At which strain along [0001] under uniaxial stress does the density of ScInN2 (P-3m1) reach 6.589 g/cm³, within 0.010 g/cm³? Calculations with PET-MAD-S 1.6 in UPET 0.3.1 answer this. Only the settings -2.4, -1.2, 0, +1.2 and +2.4 % are available for runs.

We start at 0 %. The result is 6.548 g/cm³. The current result is too low. Because stretching a crystal usually lowers its density, the search turned to −1.2 %, which gave 6.594 g/cm³.

The value falls within the tolerance. The search took two runs in all. The runs suggest, by interpolation, that 6.589 g/cm³ is reached exactly at about −1.07 %.